### Screening films that contain sulfur for a target electron affinity

We have 12 films that contain sulfur and want the one whose electron affinity is 2.536 eV, give or take 0.080 eV. Each candidate is calculated separately with AM05 in SIESTA. Here are the band gaps of the candidates, taken from calculations done before:

| candidate | crystal structure | film | band gap (eV) |
|---|---|---|---|
| Cd2SeS(100) | Pmn2_1 | 6.4 Å | 1.846 |
| Zn5TeSe2S2(100) | I-4m2 | 8.1 Å | 1.810 |
| Hg2TeS(11-20) | R3m | 8.8 Å | 0.987 |
| Cd3Hg3Te2S4(11-20) | – | 7 Å, S at the surface | 0.753 |
| NaBiSeS(11-20) | R3m | 8.2 Å | 1.685 |
| Na4SeS(101) | P4/mmm | 3.8 Å | 2.566 |
| KYS2(11-20) | R-3m | 6.1 Å | 1.702 |
| MgS(001) | rock salt | 10.4 Å | 2.815 |
| ZnHgS2(11-20) | R3m | 5.9 Å | 1.885 |
| Zn3Cd2S5(11-20) | R3m | 7.8 Å | 2.436 |
| Cd3TeSeS(010) | Cm | 8.7 Å | 1.676 |
| ZnCd2SeS2(11-20) | P3m1 | 4.1 Å | 2.497 |

A rule of thumb from earlier work on films that contain sulfur: where the band gap is larger, the electron affinity is mostly smaller. This guides the choice here.

1. The calculation for NaBiSeS(11-20), the first candidate, gives 2.945 eV.
2. To bring the value down, the next candidate needs a larger band gap. That is ZnHgS2(11-20), with 1.885 eV, which gives 3.719 eV.
3. Contrary to the rule of thumb, ZnHgS2(11-20) ends up further from the target, so other things besides the band gap matter. We are above the target, so I chose ZnCd2SeS2(11-20), which has a larger band gap (2.497 eV). The calculation gives 3.340 eV.
4. That is too high, so the next candidate should have a larger band gap: MgS(001), with 2.815 eV. It gives 2.590 eV.

So this crystal is the one, found after four runs.